**Targeting a specified lattice parameter b in BaSrTi2O6 (Amm2) through control of pressure**

Calculations with PET-OMAD-S, performed in UPET, are used to determine the pressure at which the lattice parameter b of BaSrTi2O6 (Amm2) equals 5.484 Å to within 0.005 Å. Calculations are available only at the following settings: 0, 2, 4, 6 and 8 GPa.

At 2 GPa, the initial calculation yields 5.553 Å. The result up to this point is too high. Given that pressure usually shortens the lattice parameters, the setting 4 GPa is examined next. It gives 5.525 Å. The last two results, joined by a straight line, point to about 6.9 GPa. Calculation at the nearest available setting, 6 GPa, returns 5.502 Å. Drawing a straight line through the two most recent points, one expects the target at roughly 7.6 GPa. The run at 8 GPa, the nearest available setting, gives 5.484 Å. The result lies within the tolerance, so the search is concluded.

For reference, all runs discussed so far are collected below, in chronological order.

```
pressure (GPa)  b (Å)
2               5.553
4               5.525
6               5.502
8               5.484
```